**Pressure as a control parameter for the volume per atom of BiSbO4 (P-4m2)**

Calculations with PBEsol in the unnamed plane-wave code are used to locate the pressure at which BiSbO4 (P-4m2) has a volume per atom of 11.69 Å³, within 0.05 Å³. Calculations are available only at 0, 5, 10 and 15 GPa.

Beginning at 0 GPa, the calculation returns 12.75 Å³. So far the value is too high. It is known that pressure lowers the volume per atom. The next run accordingly used 5 GPa and obtained 12.31 Å³. A straight line through the previous two results crosses the target at about 12.0 GPa. Taking the nearest available setting, 10 GPa, yields 11.97 Å³. A straight line through the last two runs reaches the target at about 14.1 GPa. The nearest available setting is 15 GPa, which gives 11.67 Å³. With this result inside the tolerance, the search is complete.

The table below lists all runs described above in the order in which they were carried out.

| pressure (GPa) | volume per atom (Å³) |
|---|---|
| 0 | 12.75 |
| 5 | 12.31 |
| 10 | 11.97 |
| 15 | 11.67 |